A crystal with a minimum direct gap of 2.659 eV, within 0.200 eV, was searched for among 11 crystals that contain beryllium. To this end, the minimum direct gap was computed with GPAW, using HSE06@PBE, for one candidate at a time. All calculations were performed on geometries previously relaxed with PBEsol.

The candidates are listed below together with their known mean atomic mass.

| candidate | structure | mean atomic mass (u) |
|---|---|---|
| MgZnBeTe3 | P3m1 | 80 |
| CaBe2N2 | P-3m1 | 17 |
| CaBe2N2 | I4/mcm | 17 |
| MgBeO2 | P3m1 | 16 |
| ZnBe3SeO3 | Pm | 27 |
| BeHgS2 | P-4m2 | 68 |
| MgBeSe2 | P3m1 | 48 |
| BeCd2HgSe4 | Pmm2 | 94 |
| BeS3 | P-42_1m | 26 |
| K4BeSb2 | R-3m | 58 |
| MgBe3O4 | Pm | 14 |

Candidates were selected with the help of earlier results for crystals that contain beryllium, which show that a higher mean atomic mass mostly coincides with a smaller minimum direct gap.

For CaBe2N2 (P-3m1), the first candidate, the minimum direct gap was calculated as 4.511 eV. As the value was too high, MgBeSe2 was taken next because of its higher mean atomic mass of 48 u. A value of 3.622 eV was obtained. According to a linear estimate, the target corresponded to a mean atomic mass of about 82 u. The next candidate was MgZnBeTe3 (80 u), which gave 2.713 eV. With this value, the crystal sought was found, and no further candidates were examined.